### Determination of the strain along [110] under uniaxial stress that gave GaIn3As4 (P-43m) the wanted mean nearest-neighbour distance

For GaIn3As4 (P-43m), the strain along [110] under uniaxial stress was sought at which the mean nearest-neighbour distance equalled 2.5166 Å to within 0.0010 Å. All runs used PET-OMAD-S in UPET. The available runs covered -4.5, -3, -1.5 and 0 %, and nothing in between or beyond.

A first calculation at -1.5 % returned 2.5316 Å. Because stretching a crystal usually moves its atoms apart, and because the value so far was too high, the search continued with -4.5 %. This run gave 2.5172 Å. The result met the target of 2.5166 Å within the tolerance, so no further runs were made.